The task in this exercise is to find the thickness of a film with (11-20) faces that brings the mean nearest-neighbour distance of PtRh (R-3m) to 2.6437 Å, to within 0.0020 Å, using PBEsol as implemented in SIESTA. Calculations are available only at the following settings: 5.4, 6.8, 8.2 and 9.5 Å.

To start, we try 8.2 Å, which gives 2.6225 Å. Because the result is too low and one run gives no direction, we add a run at 5.4 Å, which yields 2.6061 Å. The value moved away from the target. Going to the other side, to 9.5 Å, yields 2.6427 Å. Here the result meets the target within the tolerance, and the search is complete after three runs.